Using VASP 6.6.1 with r2SCAN, runs at several values of the biaxial strain in the (100) plane are made until the mean nearest-neighbour distance of Ga2In2Te3Se (Fmm2) is within 0.001 Å of 2.869 Å. Runs are available only at the following settings: -3, -1.5, 0, +1.5 and +3 %.

The search starts at 0 %, which gives 2.857 Å.

That is too low. One run does not show which way to go, so a second run follows at −1.5 %. It gives 2.866 Å.

The direction was right, but the step was too small. At −3 %, further along, the result is 2.869 Å.

That is within the tolerance, so the search ends here.